We calculate the mean nearest-neighbour distance of CoNiGe4 (R-3m) with SevenNet-l3i5 in SevenNet at several values of the strain along [0001] under uniaxial stress, and stop when it reaches 2.4329 Å within 0.0004 Å. At present the workflow accepts just the settings -1, -0.5, 0, +0.5 and +1 %.

The first result is 2.4306 Å, at +0.5 %. The last run leaves the value too low. It is known that stretching a crystal usually moves its atoms apart. Accordingly, the next run takes +1 %, giving 2.4328 Å. That meets the tolerance, and the search for 2.4329 Å ends here.